# Dependence of the density of Mg3Br4F2 (I4/mmm) on biaxial strain in the (001) plane

We determine the biaxial strain in the (001) plane at which the density of Mg3Br4F2 (I4/mmm) reaches 3.20 g/cm³, within 0.01 g/cm³, using PET-MAD-S 1.6 calculations in UPET 0.3.1. Calculations are available only at -1.2, 0, +1.2 and +2.4 %.

The calculation at 0 %, the starting point, gives 3.13 g/cm³. The value so far is too low. Since stretching a crystal usually lowers its density, the next run used −1.2 %, which gave 3.20 g/cm³. With this, the search for 3.20 g/cm³ is complete after two runs.